Target formation energy within crystals of space group R3: candidate search

Sought is the crystal among 11 crystals of space group R3 with a formation energy of −2.88 eV/atom, within 0.10 eV/atom. The formation energy is calculated one candidate at a time with r2SCAN in the unnamed plane-wave code. Values of volume per atom already calculated for the candidates are collected in the following table.

```
candidate   volume per atom (Å³)
Al4CoPt3                    13.9
CuAgAu4Sn6                  22.3
Cd2SiGeO6                   10.8
Pt3TeO6                     13.3
Mg2HfGeO6                   10.5
Co4Si3Ge                    10.9
Pd3TeO6                     12.6
Ni4Si3Ge                    11.5
Al4Pt3Ir                    14.4
YAlGaInO6                   10.7
KLiNbSbO6                   12.0
```

In choosing among the candidates, use is made of the observation that, for crystals of space group R3, a larger volume per atom mostly goes with a higher formation energy.

For Ni4Si3Ge, the first candidate, the formation energy comes out as −0.28 eV/atom. This is too high, so a crystal with a smaller volume per atom is taken next: Mg2HfGeO6, with 10.5 Å³. It gives −2.85 eV/atom. This crystal is therefore the one that was sought, and the search ends.